We look for the strain along [100] under uniaxial stress at which the mean nearest-neighbour distance of Fe4Co (Fmmm) reaches 2.4218 Å, within 0.0005 Å, and answer this with PBEsol calculations in VASP 6.6.1. We restrict the search to -1.5, 0, +1.5 and +3 %, since the setup allows runs at these settings only.

The first run, at 0 %, gives 2.4149 Å. The result so far is too low. Since stretching a crystal usually moves its atoms apart, the search moves to +1.5 %, which gives 2.4181 Å. A straight line through the last two runs reaches the target at about +3.2 %. The nearest available setting is +3 %, and it gives 2.4217 Å. The run at +3 % gives 2.4217 Å and meets the target of 2.4218 Å. The search takes three runs.